The goal is a mean nearest-neighbour distance of 2.2805 Å for HfC (rock salt), with a tolerance of 0.0020 Å, and the setting we vary is the pressure. Each run is a PBEsol calculation in CP2K. We can only run the calculation at a fixed set of settings, namely 0, 4, 8 and 16 GPa.

Starting at 0 GPa, the result is 2.3036 Å.
The value so far is too high. We know that pressure usually brings the atoms closer together, so the next setting should lie on the side that corrects this. That points to 8 GPa, which gives 2.2807 Å.
So the result falls within the tolerance, and the search is finished after two runs.